Screening of crystals of space group Pmn2_1 for a target formation energy

The search concerned 15 crystals of space group Pmn2_1. A formation energy of -0.337 eV/atom, with a tolerance of 0.060 eV/atom, was to be found, and the candidates were calculated one at a time at the PBEsol level with VASP 6.6.1. The mean atomic mass, already known for each candidate, is listed in the following table.

```
candidate  mean atomic mass (u)
FeTeS                        72
LiGaS2                       35
NbCo2SbS2                    66
Li3VO4                       17
Cd2SeS                       84
GeSnO4                       43
InPt2Bi                     178
Pt2SiGe                     123
Rb4PCl                       68
TiNb2MnP2                    58
K3AuSi3Ge                    59
HfPtSi2                     107
InPd2P                       90
Co2W2BP                      88
AlCd2AgS4                    61
```

In earlier results for crystals of space group Pmn2_1, candidates with a higher mean atomic mass mostly showed a higher formation energy as well. The search is directed accordingly. The search was started with AlCd2AgS4. Its formation energy was found to be -0.692 eV/atom. Since the last result was too low, a candidate with a higher mean atomic mass was taken. For Cd2SeS (84 u), -0.585 eV/atom was obtained. A linear estimate from the last two results indicated a mean atomic mass of about 137 u. The nearest remaining candidate, Pt2SiGe (123 u), yielded -0.618 eV/atom. Contrary to the rule of thumb, the result for Pt2SiGe departed from the target. The mean atomic mass alone is thus insufficient as a guide, and the search was continued. A result below the target was obtained, so InPt2Bi was selected, having a higher mean atomic mass of 178 u. The calculation gave -0.309 eV/atom. The target of -0.337 eV/atom is thus met within the tolerance, and the search is concluded after four runs.